Finding a crystal with a chosen effective electron mass among crystals that contain cadmium

The aim is to find which of 11 crystals that contain cadmium has an effective electron mass of 0.095 mₑ to within 0.009 mₑ. Candidates are taken one at a time and calculated with PBEsol in Quantum ESPRESSO.

We start from results that are already available. Earlier calculations give the following values of minimum direct gap for the candidates.

| candidate | structure | minimum direct gap (eV) |
|---|---|---|
| CaCd2P2 | P-3m1 | 0.850 |
| Cd5Te2Se2S | Imm2 | 0.398 |
| Cd6Te5Se | P3m1 | 0.371 |
| Mg4CdSe2S3 | R3m | 2.113 |
| Be2CdN2 | P-3m1 | 1.618 |
| Cd5Se2S3 | I-4m2 | 0.681 |
| MgZn4Cd3O8 | P3m1 | 0.325 |
| KCdGeO3F | P-6m2 | 0.934 |
| Ba2CdO3 | C2/c | 2.070 |
| ZnCd3S4 | P-4m2 | 1.126 |
| Mg3CdO4 | Pm-3m | 3.041 |

Earlier results for crystals that contain cadmium show that those with a larger minimum direct gap mostly also have a larger effective electron mass. We used this to guide the choice of candidates.

1. First we calculate KCdGeO3F and obtain 0.289 mₑ.
2. Too high, so we move to a smaller minimum direct gap. The candidate MgZn4Cd3O8 has 0.325 eV and gives 0.089 mₑ.

This is the crystal we were looking for, so the search ends here.